Which pressure gives BeAl (WC type) the wanted mean nearest-neighbour distance

For BeAl (WC type), we vary the pressure and calculate the mean nearest-neighbour distance with LAK in VASP 6.6.1 until it meets 2.466 Å, within 0.006 Å. The search is limited to the settings 0, 4, 8, 12 and 16 GPa.

At 4 GPa, the first calculation yields 2.517 Å.
The current result is too high, and pressure usually brings the atoms closer together. The next run therefore uses 8 GPa and yields 2.489 Å.
A straight line through the two latest results meets the target near 11.3 GPa, so the next run uses 12 GPa and returns 2.464 Å.
With the result inside the tolerance around the target of 2.466 Å, the search finishes after three runs.

The runs described above appear below in the order in which they were carried out.

```
pressure (GPa)  mean nearest-neighbour distance (Å)
4                                             2.517
8                                             2.489
12                                            2.464
```